**Which of the crystals that contain carbon has the wanted bulk modulus**

Target: bulk modulus equal to 163.6 GPa within 8.0 GPa, among 11 crystals that contain carbon. Method MACE-MPA-0, code MACE, one candidate per run.

The table lists the volume per atom for each candidate, from previous calculations.

| candidate | structure | volume per atom (Å³) |
|---|---|---|
| Ti4TaC5 | I4/mmm | 10.4 |
| Hf3VCN3 | I4mm | 11.3 |
| TiNbSiC | R3m | 13.7 |
| Ge13C3 | Cm | 18.4 |
| Ta3Si4Ge2C5 | Cm | 12.6 |
| Si4Ge5C3 | Cm | 15.9 |
| CaTaB4C4 | P4/m | 9.0 |
| CaPCN | R3m | 19.6 |
| GeSnPb7C7 | P3m1 | 20.0 |
| ZrTa2SiC2 | P-3m1 | 13.8 |
| Si5SnPbC5 | Cm | 15.3 |

The choice is guided by earlier results for crystals that contain carbon, where a larger volume per atom mostly came with a lower bulk modulus. GeSnPb7C7 first: 66.5 GPa. Too low, so next a crystal with a smaller volume per atom: Si5SnPbC5 (15.3 Å³), which gives 83.1 GPa. Too low. Moving to a smaller volume per atom, I ran Hf3VCN3 (volume per atom 11.3 Å³) and got 261.9 GPa. Fitting a line through the last two results gives a volume per atom of roughly 13.5 Å³. Of the remaining crystals, TiNbSiC comes closest with 13.7 Å³, and gives 162.9 GPa. This crystal meets the target within the tolerance. Total: four runs.